InAu3O2 (Pmma): volume per atom as controlled by strain along [001] under uniaxial stress

The aim is to find the strain along [001] under uniaxial stress at which InAu3O2 (Pmma) has a volume per atom of 18.659 Å³ (tolerance 0.006 Å³). Calculations were run with PBEsol in VASP. The available settings are limited to 0, +0.75, +1.5 and +2.25 %.

A first calculation at +2.25 % returns 18.731 Å³. It is known that stretching a crystal usually gives it more volume. As the value at this point was too high, +0.75 % was chosen next and returned 18.658 Å³. The result falls within the tolerance, which completes the search. An interpolation between the calculated points places exactly 18.659 Å³ at about +0.771 %.